Tuning the lattice parameter b of ZrS2 (P2_1/c) by varying the share of S replaced by Se

To find the share of S replaced by Se at which ZrS2 (P2_1/c) has a lattice parameter b of 6.720 Å (within 0.020 Å), I ran r2SCAN+D3(BJ) calculations in the unnamed plane-wave code. Only 0, 37.5, 62.5, 75 and 100 % are available as settings for the runs.

Starting at 75 %, the result is 6.656 Å. The value is below the target. With a single point the direction is unknown, so I tried 100 % next, which gives 6.722 Å. That result is within the tolerance of the target, which ends the search. Interpolated, the exact target of 6.720 Å corresponds to about 99.2 %.